Among 16 crystals of space group P6_3/mmc that contain selenium, one is sought whose volume per atom is 17.59 Å³ within 0.80 Å³. Calculations with PBE in VASP 6.6.1 are run on one candidate after another.

For guidance, here is the known mean atomic mass of each candidate.

```
candidate  mean atomic mass (u)
SnSe3                     88.91
RuSe3                     84.50
Be2Se3                    50.99
Te3Se                    115.44
Li3SeF                    23.76
CaSnSe                    79.25
BeSe2                     55.65
PbSe                     143.09
CsPbSe3                  115.40
SbSe                     100.37
Be2Se                     32.33
CsTlSe2                  123.81
PtSe3                    108.00
CaCrSe3                   65.80
ZrSeBr                    83.37
GeSe3                     77.39
```

For crystals of space group P6_3/mmc that contain selenium, the mean atomic mass and the volume per atom have mostly risen together in earlier results. So we pick candidates with that in mind.

The search opens with PtSe3, whose volume per atom is 23.86 Å³. Since the result is too high, we turn to GeSe3, which has a lower mean atomic mass (77.39 u). It gives 21.41 Å³. By a linear estimate, the target needs a mean atomic mass of about 29.66 u. Among the remaining crystals, Be2Se is closest at 32.33 u. Its result is 13.96 Å³. The linear estimate is a mean atomic mass of about 54.29 u. BeSe2, whose mean atomic mass is 55.65 u, comes nearest and gives 19.29 Å³. Drawing a straight line through the last two results, the target should lie near a mean atomic mass of 48.21 u. The closest remaining candidate is Be2Se3 (50.99 u), which gave 17.54 Å³. This crystal meets the target, and we stop.